### The lattice parameter c of AlNi (CsCl type) as a function of share of Ni replaced by Co

To determine the share of Ni replaced by Co that gives AlNi (CsCl type) a lattice parameter c of 4.939 Å (within 0.003 Å), I performed calculations with PBE in VASP. Calculations are available only at the following settings: 0, 33.3, 66.7 and 100 %.

At 0 %, the starting point, the result is 5.005 Å. I began at one end of the range of settings, and the result there was too high. All remaining candidates lie on the opposite side, so the second run uses 66.7 %. It gives 4.972 Å. Since the last change brought the value closer but not close enough, I went further, to 100 %, where the result is 4.939 Å. This meets the target of 4.939 Å within the tolerance, which concludes the search.